The question here is simple: which biaxial strain in the (0001) plane gives Li2Zn2AsP (R3m) a volume per atom of 17.12 Å³, to within 0.05 Å³? We answer it step by step with PBE calculations in VASP. Each calculation has to use one of the settings listed here: 0, +1.2, +2.4 and +3.6 %.

Our first calculation is at 0 %. The result is 16.78 Å³. At the moment the value is too low. It helps to recall that stretching a crystal usually gives it more volume. Following this, we choose +2.4 %, and the result is 17.42 Å³.

A linear estimate from the last two runs points to about +1.3 %. The nearest setting we can use is +1.2 %, and it gives 17.10 Å³. This is within the tolerance, so the search ends here.